### Screening single layers by electron affinity

Among 11 single layers, we seek one whose electron affinity is 3.7 eV, to within 0.1 eV. Runs in Quantum ESPRESSO 7.5 with LDA give the electron affinity candidate by candidate. The crystal structures come from an earlier relaxation with r2SCAN+rVV10.

From earlier calculations, the candidates have the following band gaps:

| candidate | band gap (eV) |
|---|---|
| GeS | 1.6 |
| Ge2Sb2Se5 | 0.5 |
| PbO | 2.3 |
| CrBr3 | 1.3 |
| Ge2TeSe | 0.9 |
| SnSb2Te4 | 0.6 |
| WTe2 | 1.1 |
| PbIF | 2.1 |
| Ge2Sb2S5 | 0.6 |
| B2O3 | 5.2 |
| BN | 4.6 |

In single layers, a larger band gap usually comes with a smaller electron affinity, according to earlier results. The search relies on this.

The first calculation treats SnSb2Te4 and yields 4.5 eV. That is too high, so the next candidate has a larger band gap: GeS, at 1.6 eV. It gives 3.7 eV. The value falls within the tolerance, which makes this the crystal the search looks for.